Finding the thickness of a film with (010) faces at which FeSb2 (Pnnm) reaches a target maximum atomic spin moment

We search for the thickness of a film with (010) faces at which the maximum atomic spin moment of FeSb2 (Pnnm) equals 2.014 μB within 0.010 μB, using PBE in VASP 6.6.1. Runs can only be done at 6.5, 9.8, 13 and 16.3 Å. Nothing in between is available.

At 16.3 Å, the first calculation yields 2.047 μB. With the first run at an extreme setting giving too high a value, there was only one way to go, and 9.8 Å was run next, giving 2.010 μB. This lies within the tolerance, and the search ends.